### Finding a crystal with a set density of states near the Fermi level among crystals that contain tungsten

Which of these 11 crystals that contain tungsten has a density of states near the Fermi level of 0.32 states/eV per atom, to within 0.02 states/eV per atom? We work through them one at a time with PBEsol in VASP 6.6.1. The table below lists the mean nearest-neighbour distance of each candidate, taken from earlier calculations.

```
candidate  structure  mean nearest-neighbour distance (Å)
W3Mo        P4_2/mmc                                2.584
TiWN            P3m1                                2.075
Co4Ni3W        P-4m2                                2.463
NbWSiGe         Pmm2                                2.561
Ta2WN3           P-6                                2.067
ZnNiW6          Pm-3                                2.524
Nb2VW3          Cmmm                                2.673
NbWSi3C5        P3m1                                1.929
Ni2WMo          Pmm2                                2.579
PtRu2W       Heusler                                2.662
Hf2WSiC4        P3m1                                1.999
```

Among crystals that contain tungsten, a larger mean nearest-neighbour distance mostly goes with a higher density of states near the Fermi level, according to earlier results. This tells us where to look first. First up is NbWSiGe, with a result of 0.51 states/eV per atom. That is too high, so next we take a crystal with a smaller mean nearest-neighbour distance: Co4Ni3W, whose mean nearest-neighbour distance is 2.463 Å. It gives 0.91 states/eV per atom. This goes against our rule of thumb: Co4Ni3W took us away from the target. So the mean nearest-neighbour distance is only a rough guide, and the search goes on. To bring the value down we choose a smaller mean nearest-neighbour distance: NbWSi3C5 has 1.929 Å and gives 0.32 states/eV per atom. That is within the tolerance, so this is the crystal we were looking for.